Locating a chosen transverse speed of sound among crystals that contain potassium

This section searches 11 crystals that contain potassium for a crystal with a transverse speed of sound of 4.3 km/s, to within 0.1 km/s. Each candidate in turn is calculated in VASP 6.6.1 with LDA. Earlier calculations give the volume per atom of each candidate, as listed in the following table.

| candidate | structure | volume per atom (Å³) |
|---|---|---|
| K2TeCl6 | Fm-3m | 26.03 |
| KZnF3 | cubic perovskite | 12.62 |
| KH | rock salt | 20.48 |
| K2SnBi2S6 | P-31m | 26.34 |
| KW3 | Fm-3m | 16.84 |
| K2TaNbO6 | P4/mmm | 12.42 |
| CsK2Cl3 | C2/m | 27.09 |
| KF | rock salt | 17.26 |
| K2HCl | P4/mmm | 25.88 |
| Cs5KCl6 | C2/m | 30.43 |
| KTaO3 | cubic perovskite | 12.44 |

In the search that follows, one guide is the trend seen earlier for crystals that contain potassium: where the volume per atom is larger, the transverse speed of sound is mostly lower.

The first candidate is K2HCl, whose transverse speed of sound comes out at 2.5 km/s.

With the last value too low, KZnF3 is taken next, as its volume per atom (12.62 Å³) is smaller. The calculation yields 3.1 km/s.

Since the value falls short of the target, the search moves to K2TaNbO6, whose volume per atom of 12.42 Å³ is smaller. Its result is 4.6 km/s.

The result lies above the target. The next candidate therefore has a larger volume per atom, namely KTaO3 at 12.44 Å³, and gives 4.3 km/s.

That matches the target of 4.3 km/s within the tolerance, so this is the crystal that was looked for.